The aim is to find, among 11 crystals of space group R3m that contain oxygen, a crystal whose band gap is 4.13 eV to within 0.20 eV. The band gap was computed with LDA in CP2K, one candidate at a time. All structures were taken from an earlier relaxation with PBEsol. The table below lists the mean atomic mass of each candidate, which is already known.

```
candidate    mean atomic mass (u)
ScAlBi2O6                   58.59
Rb2CdSeSO6                  44.58
Si3CO8                      18.69
TiSi3O8                     21.68
BiFeO3                      62.56
K2BrClO6                    28.95
Si3SnO8                     27.58
MgGa3InCdO8                 42.05
TiSnPb2O6                   67.70
Ca2Zn3O5                    35.63
Cr3Fe2O8                    30.44
```

Among crystals of space group R3m that contain oxygen, a higher mean atomic mass mostly goes with a smaller band gap, according to earlier results. This guides which candidate to try next.

1. We started with MgGa3InCdO8, which gives 1.81 eV.
2. Too low a value calls for a lower mean atomic mass. The next candidate is Si3CO8, at 18.69 u, and it gives 5.17 eV.
3. The linear estimate based on the last two results is a mean atomic mass of about 25.92 u. We therefore calculated Si3SnO8, whose mean atomic mass of 27.58 u is the closest among those left, and obtained 3.02 eV.
4. From the last two results, a straight line suggests a mean atomic mass of about 22.99 u. The nearest candidate still available is TiSi3O8, with 21.68 u, and its result is 4.16 eV.

That matches the target of 4.13 eV, so this is the crystal sought, found after four runs.